The question was at which thickness of a film with (110) faces the mean nearest-neighbour distance of Ge2N2O (Cmc2_1) reaches 1.795 Å, to within 0.001 Å. I've tried to answer it with PET-OMat-S calculations in UPET 0.3.1. I should mention that I'm limited to 4.9, 9.8, 14.8 and 19.7 Å, and runs at any other setting aren't possible.

A first calculation at 4.9 Å came out at 1.771 Å.
The opening run took the setting at one limit of the range and fell short. Every remaining candidate therefore lay on one side, and 14.8 Å came next, giving 1.795 Å.
That falls within the tolerance, so no further runs were needed.